This search aims to find which of 9 crystals that contain aluminium reaches a minimum direct gap of 2.011 eV, to within 0.200 eV. The calculations use r2SCANh in VASP, one crystal after another. The structures themselves were not optimized in this step but had already been relaxed with PBE. Each candidate comes with a known mean atomic mass, collected in the table below.

```
candidate  structure  mean atomic mass (u)
Sc3AlN4         Cmmm                  27.2
Al2GaSb3        P3m1                  81.5
AlCl3           R-3c                  33.3
AlF3            R-3c                  21.0
Al3Sb2As        Imm2                  66.6
AlCuO2      P6_3/mmc                  30.6
AlIn3N4         Cmmm                  53.4
Al2GaP3         P3m1                  36.1
Sc2AlInO6         R3                  32.8
```

The choice is guided by a trend seen in earlier results for crystals that contain aluminium: those with a higher mean atomic mass mostly have a smaller minimum direct gap. First in line is Sc2AlInO6, with a calculated minimum direct gap of 5.299 eV. Since the value is above the target, the search moves to a crystal with a higher mean atomic mass, namely Al3Sb2As (66.6 u), which gives 1.998 eV. With that, the target of 2.011 eV is met within the tolerance, and the search has found its crystal after two runs.